# Finding the strain along [100] under uniaxial stress that gives Si2GeO6 (C2) a chosen band gap

We want to know at which strain along [100] under uniaxial stress the band gap of Si2GeO6 (C2) comes to 4.565 eV, allowing a deviation of 0.006 eV. Calculations with PBE in GPAW give the answer. The set of allowed settings is limited to -2.4, -1.2, 0, +1.2 and +2.4 %.

A first calculation at 0 % yields 4.600 eV. The result lies too high. One point alone does not show the trend, so we add a run at +2.4 %, which yields 4.536 eV.

The last two runs define a straight line, which crosses the target at about +1.3 %. At +1.2 %, the nearest available setting, the result is 4.569 eV. This meets the tolerance, and the search finishes.